Task: find the biaxial strain in its plane at which the effective hole mass of Ge2SeS (single layer) reaches 0.21 mₑ, within 0.01 mₑ. Calculations with PBEsol in GPAW. Runs are available only at -2, -1, 0, +1 and +2 %.

Run 1, at -2 %: 0.11 mₑ. Result of the first run is below the target. That run already sat at the limit of the range, so the search can only move one way. -1 % gives 0.13 mₑ. Estimate by straight line: +3.0 %. Next run at +2 %: 0.24 mₑ. From a linear fit to the last two runs, target near +1.2 %. Closest setting +1 % gives 0.19 mₑ. Neither +1 % nor +2 % gives a value within tolerance, although the target of 0.21 mₑ lies between the two results and no setting exists between them. +1 % is nearer, at 0.19 mₑ. Interpolated setting for the target: about +1.4 %.